Suppose a band gap of 9.21 eV is required, within 0.30 eV. Which of 10 crystals that contain silicon provides it? We calculate candidates one at a time, using VASP 6.6.1 with G0W0@PBEsol. These values were computed on structures relaxed beforehand with LDA. The mean atomic mass of each candidate is already known and listed below.

| candidate | structure | mean atomic mass (u) |
|---|---|---|
| MgZnSi2O6 | R3 | 24.18 |
| SiGe | zinc blende | 50.36 |
| SiO2 | P3_121 | 20.03 |
| Si2Ge3Sn | Imm2 | 65.46 |
| SiC | P6_3mc | 20.05 |
| ZrSiO4 | Pmmn | 30.55 |
| RuSi | zinc blende | 64.58 |
| HfSiO4 | I-4m2 | 45.10 |
| SiGe | R-3m | 50.36 |
| In2Si2O7 | C2/m | 36.16 |

Earlier results for crystals that contain silicon show that those with a higher mean atomic mass mostly have a smaller band gap. This guides the choice of the next candidate.

The first candidate is MgZnSi2O6, whose band gap comes out as 7.48 eV. To bring the value up, the next candidate has a lower mean atomic mass: SiO2 (20.03 u). It returns 9.02 eV. Here we have found the crystal in question, and no further run is needed.